The task is to find which of 8 crystals that contain bromine comes to a volume per atom of 34.35 Å³, allowing 0.60 Å³. The candidates are calculated with PBE in SIESTA, one at a time.

The table below lists the known mean atomic mass for each of the candidates.

| candidate | structure | mean atomic mass (u) |
|---|---|---|
| Zn2AsBr | R-3m | 71 |
| Cs2BrClO6 | Cm | 48 |
| Cs2AlInBr4Cl2 | I4/mmm | 80 |
| Sr4GeBr4 | P-43m | 83 |
| Cs2AlInBr2Cl4 | I4/mmm | 71 |
| MnH4BrClO2 | Cm | 23 |
| CaBr2 | rutile | 67 |
| Cs2NaYBr6 | Fm-3m | 86 |

Previous results for crystals that contain bromine indicate that the volume per atom is mostly larger where the mean atomic mass is higher. This relation guided the search.

For the first candidate, Sr4GeBr4, the calculated volume per atom is 41.22 Å³.

This is too high, so the next candidate has a lower mean atomic mass: CaBr2, with 67 u. It gives 34.49 Å³.

The result is within the tolerance, which means this crystal is the answer, found after two runs.